Target: a uniaxial stress of 1.0 GPa ± 0.2 GPa for InP (zinc blende). Parameter varied: strain along [110] under uniaxial stress. Method: Vashishta, LAMMPS. Only the settings -2.4, -1.2, +1.2 and +2.4 % are available for the calculations.

The first run is made at -1.2 % and gives -1.0 GPa. At this stage the result is too low, and more stretching needs more tensile stress. Setting +2.4 % is therefore run next. It gives 1.9 GPa. A straight line through the last two runs reaches the target at about +1.3 %. The nearest available setting is +1.2 %, which gives 1.0 GPa. The value is within the tolerance, which ends the search after three runs.